Screening crystals that contain bismuth for a given band gap

Among 9 crystals that contain bismuth, one is sought whose band gap equals 2.149 eV to within 0.090 eV. Calculations with LDA in FLEUR are made for a single candidate at a time. Note on method: the structures were relaxed with PBE+D3(BJ) ahead of, and independently of, the calculations reported here. The mean atomic mass is already known for every candidate and is listed below.

```json
[
  {"candidate": "BiSbBr6", "structure": "C2", "mean atomic mass (u)": 101.27},
  {"candidate": "Cd2BiCl", "structure": "R3m", "mean atomic mass (u)": 117.31},
  {"candidate": "BiSI", "structure": "Pnma", "mean atomic mass (u)": 122.65},
  {"candidate": "Bi2Te2S", "structure": "R3m", "mean atomic mass (u)": 141.04},
  {"candidate": "AlBiO3", "structure": "R3c", "mean atomic mass (u)": 56.79},
  {"candidate": "MnBi2Te2Se2", "structure": "R-3m", "mean atomic mass (u)": 126.58},
  {"candidate": "BiSbSeS2", "structure": "R3m", "mean atomic mass (u)": 94.77},
  {"candidate": "TaBi2SbI2", "structure": "P-6m2", "mean atomic mass (u)": 162.41},
  {"candidate": "CaBiS2F", "structure": "P4/nmm", "mean atomic mass (u)": 66.44}
]
```

For crystals that contain bismuth, previous results indicate that the band gap is mostly smaller where the mean atomic mass is higher, and the search makes use of this.

The first candidate is BiSI, whose band gap comes out at 1.584 eV. The value falls short of the target, so the next candidate should have a lower mean atomic mass. BiSbBr6, at 101.27 u, gives 2.163 eV. This meets the target of 2.149 eV to within tolerance, and the search among the crystals ends.